## Search among crystals of four elements for a prescribed mean nearest-neighbour distance

The search covers 15 crystals of four elements, with the aim of finding a mean nearest-neighbour distance of 2.5753 Å (tolerance 0.0300 Å). Candidates were calculated one after another with MACE-MPA-0 in MACE 0.3.16.

The following table lists the known mean atomic mass of each candidate.

```
candidate    structure  mean atomic mass (u)
Sr4Al2PN          Amm2                    56
Sr2HgOsO6        Fm-3m                    66
Hf2NbVN4          Pmm2                    70
CoNiRuGe6         P3m1                    73
ScMn2BiO6           R3                    46
MgHg5Se3S3          Pm                   113
Ca3Zr3In2C2      P-4m2                    65
Al3Ga4InO12      P-3m1                    33
GaInAsP             P1                    73
MgCdSeS           P3m1                    62
Zn2SiGeN4         P2_1                    36
CoPtRu6Si8          Pm                    68
Ga2InAsN2        I-4m2                    60
NiIrRuSi6         Imm2                    58
AlGa4SbAs4          Cm                    73
```

For crystals of four elements, earlier results indicate that the mean nearest-neighbour distance tends to be larger when the mean atomic mass is higher. This was used to select the next candidate.

Starting with Sr2HgOsO6, the mean nearest-neighbour distance comes out as 2.1733 Å. Too low. Moving to a higher mean atomic mass, the next candidate is MgHg5Se3S3 (113 u), which yields 2.5932 Å. This crystal is the one sought, and the search ends after two runs.